The question here is which of 11 crystals that contain tin has a band gap of 0.340 eV, within 0.080 eV. The band gap is calculated with PBE in VASP 6.6.1, one candidate at a time.

For every candidate the mean atomic mass is already available, as shown in the following table.

```
candidate           mean atomic mass (u)
ZnAg2SnO4 (C2/m)                    58.0
Si3SnO8 (C2/m)                      27.6
HfTiSnPbO6 (F-43m)                  64.8
MgSnBi2 (R3m)                      140.2
La2SnPbS6 (I4/m)                    79.6
HfSn3O8 (P-42m)                     55.2
SnPb3S4 (P4/mmm)                   108.6
ZnCoSn8 (C222)                     107.4
Na9Sn4 (Cmcm)                       52.4
Ge2SnTe3 (C2/m)                    107.8
Ge3Sn2Pb3 (Pm)                     134.6
```

The choice was guided by earlier results for crystals that contain tin, where those with a higher mean atomic mass mostly had a smaller band gap.

The first calculation, for Si3SnO8, gave 3.053 eV. That is too high, so the next candidate has a higher mean atomic mass: SnPb3S4, with 108.6 u. It gave 0.000 eV. The linear estimate from the last two results is a mean atomic mass of about 99.6 u. The remaining candidate nearest to that is ZnCoSn8, at 107.4 u, and it gave 0.000 eV. The result lies below the target. The next candidate was La2SnPbS6, with a lower mean atomic mass of 79.6 u, and it gave 0.321 eV. Since that is close enough to 0.340 eV, this crystal is the one the search was meant to find, and the search ends after four runs.